At which share of Ga replaced by Al does the density of Ga4BAs5 (R3m) reach 4.180 g/cm³, within 0.060 g/cm³? Calculations with PBE in VASP 6.6.1 are used to answer this question. Within this study, a crystal can be computed at 0, 25, 62.5, 75 and 100 % only.

A first calculation at 25 % yields 4.674 g/cm³.

The result is too high. To learn which way the value moves, a second calculation is made at 0 %, which returns 4.997 g/cm³.

On a linear estimate from the last two runs, the target lies near 63 %. The nearest setting on offer is 62.5 %, with a result of 4.210 g/cm³.

With this result inside the tolerance, the search is complete after three runs.